# Finding the pressure that gives In2BrN (R3m) the wanted volume per atom

Goal: find the pressure that brings the volume per atom of In2BrN (R3m) to 22.186 Å³ within 0.100 Å³, using PBEsol calculations in VASP. I can run the calculation at 0, 1, 2 and 4 GPa and at no other setting.

At 1 GPa the result is 22.737 Å³. Status: the value is too high. From physics, pressure lowers the volume per atom. I therefore ran 4 GPa next, which returned 21.082 Å³.

The straight line through the last two results meets the target at about 2.0 GPa. At 2 GPa, the closest setting, the result is 22.127 Å³. With 22.127 Å³ at 2 GPa, the target of 22.186 Å³ is met.